Screening films that contain oxygen by electron affinity

The target is an electron affinity of 3.61 eV, within 0.10 eV, among 16 films that contain oxygen. Each candidate's electron affinity is calculated in turn with RPBE in SIESTA. Before these calculations, the structures were relaxed with PBEsol, a different method.

For each candidate, the band gap is known from previous calculations:

```
candidate         crystal structure    film  band gap (eV)
YNbO4(001)                     P2/c  10.5 Å          3.471
Nb2O5(100)                     C2/m   6.4 Å          1.721
ScPO4(110)                 I4_1/amd   7.0 Å          4.112
LaMg2TaO6(11-20)                R-3  11.1 Å          3.931
Ga2O3(100)                     C2/m   6.0 Å          2.349
ZrO2(100)                  P4_2/nmc   9.0 Å          3.034
SiO2(100)                      P2_1   8.7 Å          5.483
AlGaO3(11-20)                   R3c   7.3 Å          2.345
HfO2(001)                    rutile  11.2 Å          3.645
AlInO3(010)                      Cc  12.1 Å          2.229
TiGeO4(100)                    Cmmm  12.8 Å          1.587
Al4SiO8(001)                   C2/m  22.1 Å          2.733
KBrO4(001)                   I4_1/a   6.5 Å          3.409
LaCuSeO(100)                 P4/nmm   4.0 Å          1.322
Mg5ZnO6(100)                   C2/m  12.7 Å          3.566
TiO2(110)                      C2/m  10.7 Å          2.776
```

Earlier results for films that contain oxygen point to a rule that holds for most of them: a larger band gap goes with a smaller electron affinity. The candidates were picked on that basis.

I started with Ga2O3(100). Its electron affinity comes out as 4.53 eV. The value is too high, so a larger band gap is needed. ZrO2(100), at 3.034 eV, gives 1.74 eV. A linear estimate through the last two results puts the band gap at about 2.575 eV. The nearest remaining crystal, Al4SiO8(001) at 2.733 eV, gives 3.69 eV. So this crystal is the one that was wanted, and no further candidates need to be checked.